The volume per atom of Bi2Se2S (R-3m) is to be brought to 27.6 Å³, within 0.1 Å³. The required share of Bi replaced by Sb is found by runs with r2SCAN+D3(BJ), done in the unnamed code. Available settings: 0, 25, 50, 75 and 100 %. No other settings can be run.

First, 100 % is tried. It gives 26.1 Å³.

Too low a value was returned by the first run. That run had been made at an extreme setting. For this reason the remaining candidates all lie on one side, and 50 % is taken next. The result is 27.1 Å³.

By a linear estimate, about 25 % is needed. This is rounded to 25 %. There, 27.6 Å³ is obtained.

This lies within the tolerance of the target. The search is finished after three runs.